# Searching among crystals of space group P4/mmm for a crystal with a chosen mean nearest-neighbour distance

The aim is to find which of 13 crystals of space group P4/mmm has a mean nearest-neighbour distance of 2.8178 Å, within 0.0300 Å, calculating one candidate at a time with r2SCAN in the unnamed code.

For all candidates the mean atomic mass is known in advance, as the table shows.

| candidate | mean atomic mass (u) |
|---|---|
| Ti2InW | 99 |
| TiNb2Mo3 | 87 |
| TiTa2Al | 109 |
| TiGa3 | 64 |
| Ti6AlGaC2 | 41 |
| LuAl2InO6 | 44 |
| Pt2WMo | 167 |
| TiTaAl5Mo | 57 |
| TiAlMo2 | 67 |
| InAuPd2 | 131 |
| LiInSe2 | 70 |
| Pb2SeS | 131 |
| Ba2NbInO6 | 58 |

For crystals of space group P4/mmm, earlier results indicate that mean nearest-neighbour distance is mostly larger where mean atomic mass is higher. The search uses this to pick candidates.

1. The search begins with TiTaAl5Mo, which gives 2.7639 Å.
2. Too low. Next is TiGa3, whose mean atomic mass of 64 u is higher, with a result of 2.7839 Å.
3. Since the result is too low, TiAlMo2 is chosen next for its higher mean atomic mass of 67 u, and it gives 2.6154 Å.
4. That is further from the target than before, so the mean atomic mass of TiAlMo2 did not predict it well. The search continues. Since the result is too low, Ti2InW is chosen next for its higher mean atomic mass of 99 u, and it gives 2.7797 Å.
5. Joining the last two results by a straight line gives a mean atomic mass of about 106 u. TiTa2Al, with 109 u, is nearest among those left and yields 2.8112 Å.

At 2.8112 Å, TiTa2Al lies within the tolerance, so the search ends after five runs.